# Searching among crystals of space group P-6m2 for a given mean nearest-neighbour distance

The goal is a mean nearest-neighbour distance of 2.32 Å, to within 0.02 Å, among 10 crystals of space group P-6m2. Candidates are calculated one after another with CHGNet 0.3.0 in the chgnet package.

The table gives the known mean atomic mass of every candidate.

| candidate | mean atomic mass (u) |
|---|---|
| Pt4SiGe | 146.84 |
| Ru4SiGe | 84.17 |
| Ti4ZnPbN2 | 61.51 |
| Ti3GeS4O | 40.05 |
| Ti4AlInO2 | 45.66 |
| In2CuSnO6 | 50.79 |
| NbIr6W | 178.76 |
| Mg5ZnO6 | 23.57 |
| KSrCO3F | 29.39 |
| Co3Ge2 | 64.41 |

Earlier results for crystals of space group P-6m2 show that those with a higher mean atomic mass mostly have a larger mean nearest-neighbour distance. This guides the choice of candidates.

Ru4SiGe comes first and gives 2.49 Å. Above the target. Next is In2CuSnO6, whose mean atomic mass is lower at 50.79 u, with a result of 2.02 Å. The linear estimate is a mean atomic mass of about 72.10 u. Of the remaining candidates, Co3Ge2 comes closest with 64.41 u, and it gives 2.33 Å. It meets the target 2.32 Å, and the search ends with this crystal.